At which share of Se replaced by Te does the lattice parameter a of Cd4Se3S (Pmm2) come to 4.403 Å, within 0.010 Å? This is determined with PET-OMat-S+D3(BJ) in UPET 0.3.1. The accessible settings are limited to 0, 33.3, 66.7 and 100 %.

The first run, at 100 %, gives 4.490 Å. The first run, at the limit of the available settings, gave too high a value. Only the settings on one side are left, and 66.7 % is tried next: 4.431 Å.

The last step went the right way but not far enough, so the next run is at 0 %, further on. It gives 4.283 Å. The results at 0 % and 66.7 % bracket the target. A run at 33.3 %, between the two, gives 4.357 Å. No setting meets the tolerance. The target 4.403 Å lies between the results for the neighbouring settings 33.3 % and 66.7 %, and neither is close enough. The closest is 66.7 %, with 4.431 Å. Linear interpolation reaches the target at about 54 %.